# Search among crystals of space group P6_3/mmc for a specified band gap

Among 9 crystals of space group P6_3/mmc, one is sought whose band gap equals 1.0 eV to within 0.1 eV. Calculations with HSE06 in VASP 6.6.1 are made for a single candidate at a time. Prior to these calculations, all structures had been relaxed using r2SCAN+D3(BJ).

The search is guided by the mean atomic mass, which is already known for all candidates:

| candidate | mean atomic mass (u) |
|---|---|
| MoS2 | 53.4 |
| WS2 | 82.7 |
| InS | 73.4 |
| BiI | 167.9 |
| InSe | 96.9 |
| RuSe2 | 86.3 |
| InTe | 121.2 |
| GeC | 42.3 |
| RuS2 | 55.1 |

Among crystals of space group P6_3/mmc, a higher mean atomic mass has mostly gone with a smaller band gap in earlier results. This trend is used to choose which candidate to try.

First to be calculated is GeC, with a band gap of 1.7 eV.

Since the result is above the target, WS2 is chosen next for its higher mean atomic mass of 82.7 u. Its result is 1.6 eV.

The result lies above the target. The next choice, InTe, has a higher mean atomic mass of 121.2 u and gives 1.0 eV.

The result is within tolerance of the target, which identifies this as the crystal sought.